Finding the pressure that gives Ag (fcc) the wanted Fermi velocity

To find the pressure that brings the Fermi velocity of Ag (fcc) to 14.491 ×10⁵ m/s, within a tolerance of 0.010 ×10⁵ m/s, a sequence of PBEsol calculations was run with GPAW. Calculations are available only at 0, 3, 6 and 9 GPa, so the answer has to be drawn from these settings.

The search begins at 0 GPa, where the result is 14.190 ×10⁵ m/s. A value that is too low at the very end of the range leaves only the settings on one side to be tried, and the search accordingly moved to 6 GPa, where the result was 14.397 ×10⁵ m/s. The last two results, joined by a straight line, point to a setting of about 8.7 GPa. The nearest one, 9 GPa, gives 14.487 ×10⁵ m/s. As this result falls within the tolerance around the target of 14.491 ×10⁵ m/s, the search stopped at this point.